Our goal is a crystal with a minimum direct gap of 2.07 eV, allowing 0.20 eV either way. There are 12 crystals of space group Cm to choose from, and each calculation, done with GLLB-SC in GPAW, covers one of them. Before these calculations, the crystal structures had been relaxed with PBE. Each candidate's mean atomic mass is known in advance and listed here.

| candidate | mean atomic mass (u) |
|---|---|
| Cd3HgSe2S2 | 95 |
| Al2Ga3InN6 | 38 |
| Si4GeC5 | 25 |
| ZrHf2TiO8 | 52 |
| YAl4GaN6 | 29 |
| GaAlN2 | 31 |
| Al3In2As3P2 | 60 |
| Ga7InAs7P | 72 |
| Mg2Cd2TeSe3 | 80 |
| Al5GaN6 | 24 |
| AlGa2In3N6 | 50 |
| MgZnO2 | 30 |

Earlier results for crystals of space group Cm show that those with a higher mean atomic mass mostly have a smaller minimum direct gap. We use this to guide the choice.

The first candidate is Cd3HgSe2S2. Its minimum direct gap comes out as 1.04 eV. This is too low, so a crystal with a lower mean atomic mass is chosen next: Mg2Cd2TeSe3, with a mean atomic mass of 80 u. It gives 2.18 eV. The result is close enough, so the search can stop here with this crystal.